## Screening crystals that contain boron by minimum direct gap

Question: which of 8 crystals that contain boron has a minimum direct gap of 1.22 eV, within 0.10 eV? We calculate the minimum direct gap with r2SCAN+rVV10 in VASP, one candidate at a time.

For every candidate, the formation energy is available from earlier calculations. They are listed below.

```
candidate  structure  formation energy (eV/atom)
AlB2N3          Fmm2                     -1.2374
GaB2PN2        I-4m2                     -0.4468
InB2PN2        I-4m2                     -0.1344
Al3B4N7           Cm                     -1.0973
AlB2PN2        I-4m2                     -0.7728
Al5BN6            R3                     -1.5457
GaBAs2         P-6m2                      0.5661
BAsN2            R3m                     -0.1591
```

The choice is guided by earlier results for crystals that contain boron, in which a higher formation energy mostly meant a smaller minimum direct gap.

Starting with AlB2PN2, we get a minimum direct gap of 1.56 eV.

Since that is too high, we pick a crystal with a higher formation energy, namely GaB2PN2 at -0.4468 eV/atom. It gives 1.16 eV.

That settles it. This crystal is the one looked for.